**Screening of crystals of three elements for maximum zone-centre phonon frequency without LO shift**

Calculations with AM05 in VASP, made for one candidate at a time, are used to identify which of 12 crystals of three elements has a maximum zone-centre phonon frequency without LO shift of 337.95 cm⁻¹, within 30.00 cm⁻¹.

Values of the mean nearest-neighbour distance, taken from earlier calculations, are shown for every candidate in the table.

```
candidate     structure  mean nearest-neighbour distance (Å)
Ga2SbAs           P-4m2                                2.528
ZrSiO4            F-43m                                1.682
TiSiO4            F-43m                                1.656
La3SnO            Pm-3m                                2.703
LiAgF2         P6_3/mmc                                2.144
KLi2Sb          Heusler                                3.102
ZrSiO4         I4_1/amd                                1.716
AlCuTe2            P3m1                                2.559
ThPtSn     half-Heusler                                2.915
B3PN2             I-4m2                                1.668
LiAgF2             P3m1                                1.932
SrMgS2           P4/mmm                                2.836
```

Among crystals of three elements, a larger mean nearest-neighbour distance has mostly gone with a lower maximum zone-centre phonon frequency without LO shift in earlier results. The choice of candidate follows this. The first candidate is ZrSiO4 (F-43m), with a calculated maximum zone-centre phonon frequency without LO shift of 1046.84 cm⁻¹. Because the last result is too high, La3SnO is chosen next for its larger mean nearest-neighbour distance, 2.703 Å. It yields 360.12 cm⁻¹. Since its value falls within the tolerance, this crystal is the one sought.